Finding the biaxial strain in the (0001) plane at which Ti2AlCuO6 (R3) reaches a wanted density

Using the unnamed code with PBEsol, we search for the biaxial strain in the (0001) plane at which the density of Ti2AlCuO6 (R3) equals 4.76 g/cm³, allowing 0.01 g/cm³. Runs can be performed at -1.2, 0, +1.2 and +2.4 %, but not at any intermediate setting.

Our first run is at -1.2 % and gives 4.90 g/cm³.

Given that stretching a crystal usually lowers its density, we step from a result that is too high to +1.2 %. There we find 4.76 g/cm³.

This matches the target of 4.76 g/cm³ within the tolerance, so the search ends.